We want to find the biaxial strain in the (0001) plane that brings the in-plane stress of Al3Pt2 (P-3m1) to 4.86 GPa, give or take 1.00 GPa, using MEAM in LAMMPS 22 Jul 2025. Runs can be done at -3, -1.5, +1.5 and +3 %, but not at any setting in between or beyond.

Our starting point is +3 %, which gives 8.60 GPa. The current result is too high. Given that more stretching needs more tensile stress, the setting -1.5 % is the sensible next step, and it yields -5.15 GPa. Drawing a straight line through the last two points puts the target near +1.8 %, so we run at +1.5 %, the closest setting available, and get 4.60 GPa. That falls close enough to 4.86 GPa, and the search is done.